Searching crystals that contain cobalt for a given density

The task is to find, among 10 crystals that contain cobalt, one with a density of 12.5 g/cm³, within 0.2 g/cm³. Candidates are calculated one by one with PBEsol in SIESTA. Known beforehand: the mean atomic mass of every candidate.

```
candidate	structure	mean atomic mass (u)
CoNiMo2	Pmmm	77.38
Co4AsC2Cl	P-6m2	46.27
Fe2CoPt	I4/mmm	91.43
InFeCo2	Heusler	72.13
CoAgO2	P6_3/mmc	49.70
CoNi4Si10	I4/m	38.30
MnCoS2	P-3m1	44.50
Cr3Co2O5	R-3m	35.38
VCo3	Cu3Au type	56.94
SrCaCo8Sn4	I422	76.71
```

Among crystals that contain cobalt, earlier results link the two properties. When the mean atomic mass is higher, the density is mostly higher. The choice follows this.

The search begins with InFeCo2, whose density is 9.3 g/cm³. The result is below the target. So the next pick is Fe2CoPt, with a higher mean atomic mass of 91.43 u. It gives 12.5 g/cm³. This is the crystal that was sought.